**Which biaxial strain in the (0001) plane puts the band gap of AlGa2As3 (P3m1) where we want it**

To find the biaxial strain in the (0001) plane that brings the band gap of AlGa2As3 (P3m1) to 0.843 eV (within 0.010 eV), I ran a series of PBE calculations with ABINIT 10.8.3. Before these calculations, the structures had been relaxed with a different method, PBEsol. You can't pick an arbitrary value here. Runs are possible only at -2.25, -1.5, -0.75 and 0 %.

I started at 0 %, which gives 0.744 eV. The first run already used the setting at the end of the range, and the value came out too low. That leaves only the settings on one side to try, so the next run was -0.75 %. It gave 0.810 eV.

We moved toward the target but didn't reach it, so I continued to -1.5 %, which gives 0.863 eV. Between -1.5 % and -0.75 % the result passes through 0.843 eV, yet both land outside the tolerance. There is no setting in between to try. Of the two, -1.5 % comes closer, giving 0.863 eV. Interpolating linearly, the target would be reached at roughly -1.22 %.